The task is to find the share of Te replaced by Se at which CaY2Te4 (P2/m) has a lattice parameter a of 7.229 Å. A result within 0.020 Å counts. We use PET-OMat-S in UPET. The available settings are 0, 25, 50, 75 and 100 %. No values in between can be computed here.

First try: 100 %. This gives 7.056 Å. The first run sat at the edge of the available settings. Its result was too low, so every remaining candidate lies on one side. We try 50 % and get 7.230 Å. That is within the tolerance, so the search ends. For the exact target of 7.229 Å, interpolation between the runs gives about 50.3 %.